Among 13 crystals that contain indium, the one with a minimum direct gap of 1.06 eV is to be found, to within 0.10 eV. The candidates are calculated one at a time in FLEUR MaX-R8.1 with WC. The structures were not relaxed in these calculations. They had already been relaxed with LDA. The following table lists the mean atomic mass of each candidate, which is already known.

| candidate | structure | mean atomic mass (u) |
|---|---|---|
| AlGaIn2O6 | P-6m2 | 42 |
| AlIn2Sb3 | P3m1 | 104 |
| ScAlInN3 | P3m1 | 38 |
| ScAlInN3 | C2/m | 38 |
| In4AsP3 | Pmm2 | 78 |
| InPS4 | I-4 | 46 |
| InAlN2 | R-3m | 42 |
| InCuO2 | P6_3/mmc | 53 |
| La2GaInO6 | R-3 | 56 |
| Ga5InN6 | P3m1 | 46 |
| NaInF4 | R-3m | 36 |
| InCdS2Cl | P2/m | 65 |
| In3AsP2 | P3m1 | 80 |

Earlier results for crystals that contain indium show that those with a higher mean atomic mass mostly have a smaller minimum direct gap. This is used to guide the choice of the next candidate.

1. The search is started with In4AsP3. Its minimum direct gap comes out as 0.37 eV.
2. The value is too low. The next candidate is therefore InCdS2Cl, whose mean atomic mass of 65 u is lower, and 0.83 eV is found for it.
3. A straight line through the last two results puts the target at a mean atomic mass of about 58 u. Of the remaining candidates, La2GaInO6 comes nearest, with 56 u, and gives 3.66 eV.

Here a search is seen to end without a result. The guiding rule and the values obtained so far suggest that the wanted mean atomic mass lies between 56 u and 65 u. However, no remaining candidate has a mean atomic mass in this window, so no further run is made. The closest value, 0.83 eV, belongs to InCdS2Cl.